Looking through crystals of space group P3m1 that contain antimony for a given density of states near the Fermi level

Goal: a density of states near the Fermi level of 0.402 states/eV per atom, within 0.010 states/eV per atom, among 17 crystals of space group P3m1 that contain antimony. The density of states near the Fermi level comes from r2SCAN calculations in the unnamed code, one candidate at a time.

The volume per atom of each candidate is known from earlier calculations and is listed below.

| candidate | volume per atom (Å³) |
|---|---|
| In3Sb2P | 31.9 |
| CuPdSnSb | 19.6 |
| Ga3SbAsP | 23.9 |
| InAu2PdSb | 21.7 |
| AlIn2Sb2N | 26.0 |
| Ga3InSb2As2 | 27.3 |
| InB2SbP2 | 18.3 |
| AlInSbP | 27.3 |
| GaIn2Sb3 | 33.1 |
| AgPdSnSb | 22.1 |
| GaInSbP | 27.4 |
| Ag2AuSb | 20.0 |
| AuPdSnSb | 21.8 |
| AlIn3Sb3N | 28.5 |
| CuPd2Sb | 17.0 |
| AuPd2SnSb | 19.8 |
| GaBSb2 | 23.2 |

For crystals of space group P3m1 that contain antimony, earlier results suggest that a larger volume per atom mostly goes with a lower density of states near the Fermi level, and the choice of candidates follows this. Starting with AgPdSnSb, the density of states near the Fermi level is 0.380 states/eV per atom. The value falls short, so I move to InAu2PdSb, where the volume per atom is smaller (21.7 Å³). It gives 0.404 states/eV per atom. This is the crystal that was looked for, so the search ends here.